Using SCAN in VASP, we will calculate the effective electron mass of 12 crystals that contain aluminium one by one until we find one at 0.45 mₑ, allowing a deviation of 0.08 mₑ. Before these calculations, the crystal structures had been relaxed with r2SCAN. Here is the band gap of every candidate, taken from earlier calculations:

| candidate | band gap (eV) |
|---|---|
| AlInAg2W4O16 (P2) | 2.28 |
| Sc2AlGaO6 (P-6m2) | 3.79 |
| Al3In5N8 (C2/m) | 1.55 |
| MgAl2SnO6 (R32) | 2.22 |
| HfAlGaMoO8 (Cm) | 1.96 |
| LaYScAlO6 (R3) | 5.09 |
| AlInB2N4 (Cm) | 1.29 |
| AlIn3Cu4O8 (P2/m) | 0.85 |
| AlGa5In2As8 (Cm) | 0.30 |
| Y2Sc2AlN5 (C2/m) | 0.69 |
| AlGaInBP4 (Pm) | 0.94 |
| AlGa2As2P (P3m1) | 1.31 |

Earlier results for crystals that contain aluminium show that those with a larger band gap mostly have a larger effective electron mass. We can use this to guide the choice. Starting with LaYScAlO6, the calculation yields 1.89 mₑ. The value lies above the target. A crystal with a smaller band gap is therefore next: Sc2AlGaO6, whose band gap is 3.79 eV. It gives 0.58 mₑ. That is too high, so next is a crystal with a smaller band gap: AlInAg2W4O16, at 2.28 eV. It gives 3.11 mₑ. The result for AlInAg2W4O16 moved away from the target, against the rule of thumb. So band gap is not all that counts, and the search continues. Because the result is too high, we choose AlGa5In2As8, whose band gap of 0.30 eV is smaller. Its result is 0.03 mₑ. Next, we draw a straight line through the last two results. It meets the target near a band gap of 0.57 eV, so we take Y2Sc2AlN5, the closest remaining candidate at 0.69 eV, and get 0.30 mₑ. From the last two results, a linear estimate points to a band gap of roughly 0.91 eV. We try AlGaInBP4, whose band gap of 0.94 eV is nearest, and obtain 0.46 mₑ. That value is close enough to the target of 0.45 mₑ, and this crystal is the one the search was after. It took six runs.